This workflow searches for the biaxial strain in the (001) plane that brings the mean nearest-neighbour distance of GaIn5As6 (Cm) to 2.633 Å (tolerance 0.001 Å). Each run is a PBE calculation in VASP. Only the settings 0, +1.2, +2.4 and +3.6 % are available for runs in this workflow.

We start at 0 %, which gives 2.616 Å.

Because stretching a crystal usually moves its atoms apart and the current value is too low, the workflow selects +2.4 % as the next setting. It returns 2.634 Å. This meets the target of 2.633 Å within the tolerance, which concludes the search.